The question addressed here is which of 13 crystals of space group P-62c reaches a volume per atom of 11.0 Å³, with a tolerance of 0.3 Å³. It is answered by calculating the volume per atom with PBE in VASP, candidate by candidate.

The mean atomic mass of each candidate is already known and is listed below.

```json
[
  {"candidate": "NbAlWN3", "mean atomic mass (u)": 58},
  {"candidate": "Be3PbO4", "mean atomic mass (u)": 37},
  {"candidate": "HfMnPb", "mean atomic mass (u)": 147},
  {"candidate": "SrBe3O4", "mean atomic mass (u)": 22},
  {"candidate": "Ta3Al3CoPt2", "mean atomic mass (u)": 119},
  {"candidate": "CaBe3O4", "mean atomic mass (u)": 16},
  {"candidate": "V3Fe2CoSn3", "mean atomic mass (u)": 76},
  {"candidate": "HfCoSn", "mean atomic mass (u)": 119},
  {"candidate": "HfFePd", "mean atomic mass (u)": 114},
  {"candidate": "VCoSn", "mean atomic mass (u)": 76},
  {"candidate": "BaBe3O4", "mean atomic mass (u)": 29},
  {"candidate": "Zr3Ga3Ni2Pt", "mean atomic mass (u)": 88},
  {"candidate": "HfMnPt", "mean atomic mass (u)": 143}
]
```

The search is guided by earlier results for crystals of space group P-62c: in these, a higher mean atomic mass is mostly accompanied by a larger volume per atom.

1. The first candidate is V3Fe2CoSn3, whose volume per atom comes out as 15.6 Å³.
2. With the value too high, CaBe3O4 is chosen next for its lower mean atomic mass of 16 u. The calculation returns 10.0 Å³.
3. The straight line defined by the last two results meets the target at a mean atomic mass of approximately 27 u. The next calculation is therefore for BaBe3O4, whose mean atomic mass of 29 u is the closest available, and it gives 11.1 Å³.

With this result inside the tolerance, the crystal sought has been found after three runs.